## Setting the mean nearest-neighbour distance of Cr2HgS4 (spinel) with the strain along [001] under uniaxial stress: a worked example

We want the mean nearest-neighbour distance of Cr2HgS4 (spinel) to equal 2.400 Å, within 0.001 Å. The setting we vary is the strain along [001] under uniaxial stress. Each run is a PBEsol calculation in Quantum ESPRESSO 7.5. Keep in mind that only a few settings are available. They are -3, -2, -1 and 0 %.

First we try -1 %. We obtain 2.394 Å.

The current value is too low. Here the physics helps, since stretching a crystal usually moves its atoms apart. The next setting is therefore 0 %. It gives 2.400 Å. This is within the tolerance. So the search stops here.